The goal is a density of 3.665 g/cm³ for MgO (rock salt), give or take 0.006 g/cm³. The question is what pressure gets there. We use PBEsol calculations in VASP to find out. Runs were possible at a fixed set of settings only. These were 0, 1.5, 3 and 4.5 GPa.

We start at 0 GPa. The result is 3.588 g/cm³. The current value is too low. Here the physics helps, since pressure raises the density. The next setting is therefore 3 GPa. It gives 3.653 g/cm³. This is closer, but not there yet. We push on to 4.5 GPa and get 3.684 g/cm³. The best the search can offer is 3 GPa, with 3.653 g/cm³. It is not within the tolerance. The target of 3.665 g/cm³ lies between the results for the neighbouring settings 3 GPa and 4.5 GPa. On a straight line between those results, it would be reached at about 3.6 GPa.